To find which of 14 crystals that contain niobium reaches a formation energy of -1.803 eV/atom within 0.100 eV/atom, we ran PBEsol calculations in VASP, one candidate at a time.

Earlier calculations had given the mean nearest-neighbour distance for every candidate, as shown in the following table.

```json
[
  {"candidate": "Ba2TiNbS6 (P-3m1)", "mean nearest-neighbour distance (Å)": 2.621},
  {"candidate": "NbVC (P3m1)", "mean nearest-neighbour distance (Å)": 2.076},
  {"candidate": "TaNbC2 (Pmm2)", "mean nearest-neighbour distance (Å)": 2.253},
  {"candidate": "Ti2NbNi2Si3 (Pm)", "mean nearest-neighbour distance (Å)": 2.386},
  {"candidate": "Hf2Ti2NbN5 (I4mm)", "mean nearest-neighbour distance (Å)": 2.150},
  {"candidate": "Nb3Sn (P6_3/mmc)", "mean nearest-neighbour distance (Å)": 2.841},
  {"candidate": "YNbCu2Si4 (P4mm)", "mean nearest-neighbour distance (Å)": 2.511},
  {"candidate": "NbAlO4 (P-42_1m)", "mean nearest-neighbour distance (Å)": 1.883},
  {"candidate": "Ca2NbPbO6 (P4/mmm)", "mean nearest-neighbour distance (Å)": 2.190},
  {"candidate": "Ti3Nb3SnSb (R3)", "mean nearest-neighbour distance (Å)": 2.671},
  {"candidate": "ZrNbO4 (C2/m)", "mean nearest-neighbour distance (Å)": 2.009},
  {"candidate": "TaNbCr2C2 (P3m1)", "mean nearest-neighbour distance (Å)": 2.033},
  {"candidate": "Ba2NbAlO6 (Fm-3m)", "mean nearest-neighbour distance (Å)": 2.136},
  {"candidate": "TaNbO4F2 (Pmma)", "mean nearest-neighbour distance (Å)": 1.953}
]
```

Earlier results for crystals that contain niobium showed that those with a larger mean nearest-neighbour distance mostly have a higher formation energy. This guided the choice of candidates.

A first calculation for Ba2NbAlO6 gave -3.108 eV/atom. The result fell short of the target, so we went to YNbCu2Si4, whose mean nearest-neighbour distance of 2.511 Å is larger. It gave -0.480 eV/atom. Following a straight line through the last two points, we aimed for a mean nearest-neighbour distance of about 2.322 Å. The nearest remaining crystal, Ti2NbNi2Si3 at 2.386 Å, gave -0.477 eV/atom. The result of Ti2NbNi2Si3 moved away from the target despite its mean nearest-neighbour distance, so the rule of thumb did not hold here. We continued. Since the result was too high, we chose Hf2Ti2NbN5, with a smaller mean nearest-neighbour distance (2.150 Å). Its result was -1.806 eV/atom. The result was within the tolerance, and the search ended with this crystal.